Finding a crystal with a given band gap among crystals that contain silver

This search asks which of 10 crystals that contain silver reaches a band gap of 1.14 eV, within 0.04 eV. We use LDA in CP2K and calculate one candidate at a time. The structures themselves come from an earlier relaxation with PBEsol, not from the method used for the properties. The table below gives the known mean atomic mass of each candidate.

| candidate | mean atomic mass (u) |
|---|---|
| AgSbTe2 (R-3m) | 121 |
| Ga2Ag2SeS3 (Fmm2) | 66 |
| Ca3Ag3AsP2 (P-62c) | 65 |
| Cr3AgN (P-4m2) | 56 |
| AlAgO2 (R-3m) | 42 |
| Mg4Ag4Sb3As (P-43m) | 81 |
| In3Ag2 (C2/m) | 112 |
| K2GaAgCl6 (Fm-3m) | 47 |
| AgHF2 (R-3m) | 37 |
| Ag2GeS3 (Cmc2_1) | 64 |

Our choice was guided by earlier results for crystals that contain silver, which show that those with a higher mean atomic mass mostly have a smaller band gap.

The calculation for Ca3Ag3AsP2, the first candidate, gives 0.00 eV. That lies below the target, so we move to AgHF2, which has a lower mean atomic mass of 37 u. The calculation gives 1.12 eV. This crystal is therefore the one we set out to find, with 1.14 eV as the target, and no further candidates needed checking.